**Controlling the band gap of GaInSeS (P3m1) through the biaxial strain in the (0001) plane**

The aim was to find the biaxial strain in the (0001) plane at which the band gap of GaInSeS (P3m1) reached 0.427 eV within 0.050 eV. This was determined from PBE+D3(BJ) calculations in VASP. The grid of settings comprised -3, -1.5, 0, +1.5 and +3 % only.

A first calculation was made at 0 % and gave 0.691 eV. The value was too high. To establish which way to proceed, a second run was carried out at -3 %, with the result 1.242 eV.

According to a linear estimate based on the last two runs, the target lay at about +1.4 %. The next run was therefore made at +1.5 %, giving 0.428 eV. With this result inside the tolerance, the search ended.